## Finding the thickness of a film with (101) faces at which Ta2Co (I4/mcm) reached a chosen density of states near the Fermi level

The task was to find the thickness of a film with (101) faces that brought the density of states near the Fermi level of Ta2Co (I4/mcm) to 1.289 states/eV per atom, within 0.005 states/eV per atom. Each run was a PBE calculation done in CP2K 2026.2. We restricted ourselves to 3.9, 5.8, 7.7 and 9.7 Å, because no calculations could be carried out at any other setting.

As a starting point we chose 5.8 Å. The result was 1.278 states/eV per atom. The value was below the target, but a single run did not show the direction to move in. We tried 7.7 Å next and got 1.133 states/eV per atom. The change went against us, so we tried 3.9 Å on the opposite side. It gave 1.290 states/eV per atom. This met the target of 1.289 states/eV per atom within the tolerance, so we stopped.